# Selecting from crystals that contain mercury by Young's modulus

This search goes through 14 crystals that contain mercury to find one whose Young's modulus is 74 GPa, within 2 GPa. Candidates are run one at a time with PET-OMAD-S in UPET.

For each candidate, the mean nearest-neighbour distance is already available from earlier calculations. The values are as follows.

\begin{tabular}{lrr}
\hline
candidate & structure & mean nearest-neighbour distance (Å) \\
\hline
CdHg2Se3 & Cm & 2.64 \\
Zn2CdHg5Se4S4 & Amm2 & 2.47 \\
CaHgO2 & R-3m & 2.06 \\
Cd3HgS4 & Cm & 2.52 \\
Cu2HgSiSe4 & I-42m & 2.38 \\
HgAs2 & I4\_122 & 2.54 \\
Zn7HgTe2Se6 & Amm2 & 2.47 \\
Ag3Hg3Sn2 & Pmm2 & 2.93 \\
Zn3CdHgTe5 & Cc & 2.67 \\
Be2HgTe2Se & I-4m2 & 2.43 \\
MgHg4Te4Se & R3m & 2.76 \\
ZnCd2HgSe4 & P-4m2 & 2.57 \\
Zn3HgTe2S2 & P3m1 & 2.46 \\
HgPb3F8 & Pm-3m & 2.46 \\
\hline
\end{tabular}

To choose the next candidate, the workflow relies on earlier results for crystals that contain mercury: in these, a larger mean nearest-neighbour distance mostly comes with a lower Young's modulus.

1. Our first calculation, for Zn7HgTe2Se6, gives a Young's modulus of 63 GPa.
2. Since the value is too low, we pick Cu2HgSiSe4, whose mean nearest-neighbour distance is smaller at 2.38 Å. The calculation gives 62 GPa.
3. Against the rule of thumb, Cu2HgSiSe4 takes us further from the target. Clearly other factors matter besides the mean nearest-neighbour distance, so the search continues. Since the value is too low, we pick CaHgO2, whose mean nearest-neighbour distance is smaller at 2.06 Å. The calculation gives 74 GPa.

With 74 GPa, CaHgO2 meets the target. In total we needed three runs.